## Search among crystals with the rock-salt structure for a given shear modulus

Task: among 10 crystals with the rock-salt structure, find one with a shear modulus of 13.0 GPa (tolerance 2.0 GPa). Method: PET-OMat-S, in UPET, one candidate per run.

The mean nearest-neighbour distance of each candidate is known from earlier calculations:

| candidate | mean nearest-neighbour distance (Å) |
|---|---|
| SiSb | 2.82 |
| LaO | 2.58 |
| ScTe | 2.95 |
| FeSe | 2.59 |
| TlBr | 3.39 |
| PbBi | 3.26 |
| YN | 2.45 |
| SnTe | 3.20 |
| ScSe | 2.74 |
| ScS | 2.61 |

Trend for crystals with the rock-salt structure from earlier results: larger mean nearest-neighbour distance, mostly lower shear modulus. The candidates are chosen accordingly. First candidate: ScTe, with a shear modulus of 22.2 GPa. Above the target, so the choice moves to a larger mean nearest-neighbour distance. SnTe (3.20 Å) gives 21.1 GPa. Too high, so a crystal with a larger mean nearest-neighbour distance is next: PbBi, with mean nearest-neighbour distance 3.26 Å. It gives 13.9 GPa. This crystal is the one sought, and the search ends.